**Selection by electron affinity among films with (11-20) faces**

Among 12 films with (11-20) faces, the one with an electron affinity of 2.008 eV, within 0.100 eV, is sought. Candidates are calculated one after another with HSE06, using VASP. Structural relaxation preceded these calculations and was performed with PBEsol. For each candidate, the band gap has been determined in earlier calculations:

| candidate | crystal structure | film | band gap (eV) |
|---|---|---|---|
| RbKZn2P2(11-20) | – | 8 Å, Rb at the surface | 2.04 |
| HgTe(11-20) | wurtzite | 6.9 Å | 1.80 |
| Ga2InSb3(11-20) | P3m1 | 8.8 Å | 1.19 |
| CdPb3S4(11-20) | R-3m | 6.1 Å | 0.88 |
| Al2AsP(11-20) | R3m | 9.9 Å | 1.49 |
| Al5Ga2In3N10(11-20) | – | 8 Å, Ga at the surface | 2.47 |
| MgTiIn2N4(11-20) | P-6m2 | 8.8 Å | 1.22 |
| Na2YBiS4(11-20) | – | 8 Å, Y at the surface | 3.47 |
| SnPbTeS(11-20) | R3m | 8.6 Å | 1.30 |
| HgSe(11-20) | wurtzite | 4.3 Å | 2.20 |
| Al3AsP2(11-20) | P3m1 | 5.9 Å | 0.98 |
| KGdS2(11-20) | R-3m | 8.1 Å | 3.21 |

Previous results for films with (11-20) faces show band gap and electron affinity varying in opposite directions in most cases, those with a larger band gap having a smaller electron affinity. This was used to direct the search.

CdPb3S4(11-20) is calculated first and gives 4.205 eV. The result lies above the target, so KGdS2(11-20), whose band gap is larger at 3.21 eV, is calculated next. It yields 1.923 eV. Its value lies within the tolerance, and it is thus the crystal sought.